Which of 11 crystals of three elements has a longitudinal speed of sound of 6.7 km/s, within 0.2 km/s? We calculate the longitudinal speed of sound for one candidate at a time, with PET-OMat-S in UPET.

For all candidates the mean atomic mass is known in advance. Here it is:

```json
[
  {"candidate": "FeCoNi2", "structure": "R-3m", "mean atomic mass (u)": 58.0},
  {"candidate": "Ca3SeS2", "structure": "P-3m1", "mean atomic mass (u)": 43.9},
  {"candidate": "TiWO5", "structure": "Pmn2_1", "mean atomic mass (u)": 44.5},
  {"candidate": "CrMo3N4", "structure": "P-6m2", "mean atomic mass (u)": 49.5},
  {"candidate": "Fe2CoNi5", "structure": "Pmmm", "mean atomic mass (u)": 58.0},
  {"candidate": "Li6VBr8", "structure": "Fm-3m", "mean atomic mass (u)": 48.8},
  {"candidate": "Cu6Br3N", "structure": "Fm-3m", "mean atomic mass (u)": 63.5},
  {"candidate": "NiIrSi2", "structure": "Pmm2", "mean atomic mass (u)": 76.8},
  {"candidate": "VMoN2", "structure": "Pmm2", "mean atomic mass (u)": 43.7},
  {"candidate": "Mg2TiO4", "structure": "spinel", "mean atomic mass (u)": 22.9},
  {"candidate": "CrCoB2", "structure": "Amm2", "mean atomic mass (u)": 33.1}
]
```

Earlier data on crystals of three elements show a trend. Those with a higher mean atomic mass mostly have a lower longitudinal speed of sound. We let this trend guide the search. First we calculate Mg2TiO4. We get 8.3 km/s. Too high. CrCoB2 has a higher mean atomic mass, 33.1 u. Its result is 8.5 km/s. The result for CrCoB2 moves away from the target. This goes against the rule of thumb. So the mean atomic mass is not all that counts. The search goes on. We need a lower value, so we move to a higher mean atomic mass. TiWO5 has 44.5 u and gives 6.6 km/s. This is within the tolerance of the target, and the search stops after three runs.